GaAs (zinc blende): density as controlled by pressure

The question addressed here is what pressure gives GaAs (zinc blende) a density of 5.708 g/cm³, to within 0.020 g/cm³. Each step is a calculation with PBEsol, carried out in GPAW 26.7.0. The available settings are limited to 0, 2, 4, 6 and 8 GPa.

Run 1 is at 2 GPa and gives 5.355 g/cm³. The current value is too low, and pressure raises the density. The search therefore continued with 6 GPa, which produced 5.602 g/cm³. From a linear estimate the target should lie at roughly 7.7 GPa. The run is made at 8 GPa, the closest available setting, and returns 5.713 g/cm³. This meets the target within the tolerance, and the search finished after three runs.